Search over pressure for a target band gap of ZrHfO4 (P4/mmm)

For ZrHfO4 (P4/mmm), the pressure is sought at which the band gap equals 3.382 eV to within 0.008 eV. The runs were made in CP2K 2026.2 with PBE. Only the settings 0, 5, 10 and 15 GPa are available for the runs.

A first run was made at 10 GPa, giving 3.488 eV.

A second run at 5 GPa was needed, because the value was too high and one run alone gives no direction. It yielded 3.436 eV.

According to a straight line through the last two points, the target lies at about -0.2 GPa. A run at the nearest setting, 0 GPa, yielded 3.379 eV.

As the target is reached within the tolerance, the search is stopped. Three runs were made in all.